I ask at which share of Pt replaced by Zn the lattice parameter a of PtSi (Pnma) reaches 5.550 Å, within 0.002 Å, and answer this with LDA calculations in VASP 6.6.1. Only the settings 0, 6.25, 12.5 and 25 % could be computed, so the answer has to be chosen from among them.

At 25 %, the first calculation yields 5.529 Å. I began at an extreme of the setting range and obtained a value below the target. That left settings on one side only, and I continued with 6.25 %, which yielded 5.559 Å. Following a straight line through the last two runs, the target should lie near 11.9 %. The nearest available setting, 12.5 %, gives 5.551 Å. With 5.551 Å at 12.5 %, the target of 5.550 Å is reached after three runs.